We look for the biaxial strain in the (100) plane that gives ScAlN2 (P4/mmm) a strain normal to the plane of −0.48 %, to within 0.10 %. Each run is a PBEsol calculation in VASP. We may pick from -2.4, -1.2, +1.2 and +2.4 %. No other setting can be run.

Run one is at −1.2 %. It yields 0.51 %. Our value is too high. Because a crystal that is stretched in a plane usually gets thinner across it, the search moves toward +2.4 %. That run gives −0.87 %. Draw a straight line through the last two results. It hits the target at about +1.4 %. We run the nearest setting, +1.2 %, and get −0.46 %. It meets the tolerance. In total the search took three runs.